Which biaxial strain in the (0001) plane gives Bi2SbTe3 (P3m1) an in-plane stress of −0.649 GPa, within 0.100 GPa? Calculations with PBE+D3(BJ) in VASP 6.6.1 will tell us. The runs available to us cover -2, -1, +1 and +2 %, and nothing in between.

Our first run is at +1 %, and it returns 0.646 GPa. We are too high at this point. The physics helps here: more stretching needs more tensile stress. So we move to −1 %, and that gives −0.675 GPa. Close enough to −0.649 GPa, and the search ends after two runs. To get exactly −0.649 GPa, interpolation between the runs suggests about −0.96 %.